Target: a density of 5.80 g/cm³ for CuI (zinc blende), with a tolerance of 0.01 g/cm³. We vary the biaxial strain in the (111) plane and calculate each case with r2SCAN in GPAW 26.7.0. Only -2.25, -1.5, -0.75 and 0 % are possible settings for a run here.

The first run, at 0 %, gives 5.70 g/cm³.

We are too low at the moment. We know that stretching a crystal usually lowers its density. That points to -1.5 %, which gives 5.80 g/cm³.

-1.5 % gives 5.80 g/cm³, which is within range of 5.80 g/cm³. We are done after two runs.